**Which of the crystals of space group I4/mmm meets a target minimum direct gap**

Target: a minimum direct gap of 1.06 eV, within 0.10 eV. Candidates: 13 crystals of space group I4/mmm. Method: PBEsol in CP2K, one calculation per candidate.

Earlier calculations already give the formation energy of each candidate:

\begin{tabular}{lr}
\hline
candidate & formation energy (eV/atom) \\
\hline
Sr4Bi2O & -1.494 \\
Sr4Ti3O10 & -3.239 \\
Sr2HfO4 & -3.307 \\
Ba2HfO4 & -3.287 \\
Ca4Sb2O & -1.652 \\
Hf2Pb3O7 & -2.387 \\
Nb2O5 & -2.498 \\
Ti2Pb3O7 & -2.162 \\
Ba2PbO4 & -2.013 \\
Mg2ZnN2 & -0.490 \\
SnPb4Te5 & -0.368 \\
Ba4Sb2O & -1.528 \\
Y2MgO4 & -3.113 \\
\hline
\end{tabular}

The choice is guided by a trend seen earlier for crystals of space group I4/mmm: those with a higher formation energy tend to have a smaller minimum direct gap.

We start with Sr4Ti3O10. Its minimum direct gap comes out at 2.14 eV.

Too high, so the next pick has a higher formation energy. That is Hf2Pb3O7, at -2.387 eV/atom, and it comes out at 1.96 eV.

That is too high, so a crystal with a higher formation energy is next: Ca4Sb2O, whose formation energy is -1.652 eV/atom. It gives 1.04 eV.

This crystal fits the target, and the search ends here.